For ZrHfSe4 (single layer), the goal is an ionisation energy of 5.58 eV, with a tolerance of 0.04 eV. The setting to vary is the share of Se replaced by S, and each run is a PBE calculation in GPAW. The available runs cover 0, 37.5, 62.5, 75 and 100 % and nothing in between.

A first run at 62.5 % returns 5.99 eV. That is too high, and a single run does not show which way to go, so a second run follows at 0 %. It gives 5.60 eV. That meets the target: at 0 %, the value is 5.60 eV, after two runs in all.